## Finding the pressure that gives Cd (hcp) a chosen lattice parameter a

The question is which pressure brings the lattice parameter a of Cd (hcp) to 2.947 Å, within 0.002 Å. Runs with r2SCAN in VASP are used to find it. Only the settings 0, 1, 2 and 3 GPa are accessible in the calculations.

The initial setting is 1 GPa. It gives 2.952 Å.

The value obtained so far was too high. It is known that pressure usually shortens the lattice parameters. The next run therefore used 2 GPa, on the side this points to. It gave 2.941 Å.

The settings 1 GPa and 2 GPa are adjacent in the available range. The target, 2.947 Å, falls between their results. Neither result is within the tolerance, so no setting meets the target. The nearest result comes from 1 GPa and is 2.952 Å. Linear interpolation between the two places the target at about 1.5 GPa.